At what share of Cl replaced by Br does the transverse speed of sound of LiCl (rock salt) reach 2.42 km/s within 0.05 km/s? Runs with PET-MAD-S 1.6 in UPET 0.3.1 settle this. Calculations are available only at 0, 25, 50, 75 and 100 %, so the answer must be chosen from these settings.

The first run, at 50 %, gives 2.65 km/s. The value is too high so far, and the direction of change is not yet known, so 0 % is tried next. The result is 3.31 km/s.

From a linear estimate based on the last two runs, the target should lie near 67 %. The run at 75 %, the nearest available setting, gives 2.45 km/s. The target is reached at 75 %, where the value is 2.45 km/s. In all, three runs were needed.

The following table summarizes every run in the sequence in which it was carried out.

| share replaced (%) | transverse speed of sound (km/s) |
|---|---|
| 50 | 2.65 |
| 0 | 3.31 |
| 75 | 2.45 |